This search covers 11 crystals that contain phosphorus. The goal is a density of 2.5 g/cm³ within 0.2 g/cm³, and we calculate candidates one at a time using PBE in the unnamed plane-wave code. Below is the mean atomic mass for all candidates, known before the search starts.

\begin{tabular}{lrr}
\hline
candidate & structure & mean atomic mass (u) \\
\hline
GaP & P6/mmm & 50 \\
Ga4As3P & P-4m2 & 67 \\
AlP & P6\_422 & 29 \\
Si2Ge2P & P6/mmm & 46 \\
Al3BP4 & P-4m2 & 27 \\
Ga2P & P4/nmm & 57 \\
MoP & CsCl type & 63 \\
ScAl2P3 & P4/mmm & 32 \\
In3P & Cmmm & 94 \\
ZnGeP2 & chalcopyrite & 50 \\
InP & P4\_2/mnm & 73 \\
\hline
\end{tabular}

Among crystals that contain phosphorus, a higher mean atomic mass has mostly gone with a higher density in earlier results. We use that to guide the choice.

Our first calculation is for Ga2P and gives 5.2 g/cm³. Being too high, this points towards a lower mean atomic mass. The candidate Al3BP4, with a mean atomic mass of 27 u, gives 2.4 g/cm³. That matches the target of 2.5 g/cm³, and the search ends after two runs.